Target product of resistivity and mean free path within a set of crystals that contain tungsten

We look for a crystal among 8 crystals that contain tungsten with a product of resistivity and mean free path of 9.60 ×10⁻¹⁶ Ω m², to within 1.00 ×10⁻¹⁶ Ω m². Each run covers one candidate, with LDA in SIESTA 5.4.2. Relaxation of the structures was done earlier, with PBEsol. Earlier calculations give the following Fermi velocity for the candidates:

```
candidate  structure  mean Fermi velocity (×10⁵ m/s)
TiWC            P3m1                           2.202
WSiC2            R3m                           3.469
HfWSi           P3m1                           3.635
NbWMo2          Cmmm                           7.268
TiWN            P3m1                           5.465
WMoN2           Pmm2                           5.599
HfWC            P3m1                           2.248
WSiGe           I4mm                           4.937
```

Earlier results for crystals that contain tungsten show that those with a higher Fermi velocity mostly have a smaller product of resistivity and mean free path. This guides the choice.

1. Starting with WSiGe, we obtain a product of resistivity and mean free path of 42.33 ×10⁻¹⁶ Ω m².
2. Since the value is too high, we pick WMoN2, whose Fermi velocity is higher at 5.599 ×10⁵ m/s. The result is 6.17 ×10⁻¹⁶ Ω m².
3. Linear estimate from the last two results: Fermi velocity about 5.536 ×10⁵ m/s. Nearest remaining: TiWN, with 5.465 ×10⁵ m/s, giving 10.11 ×10⁻¹⁶ Ω m².

That matches the target of 9.60 ×10⁻¹⁶ Ω m², so this crystal is the one sought. The search ends after three runs.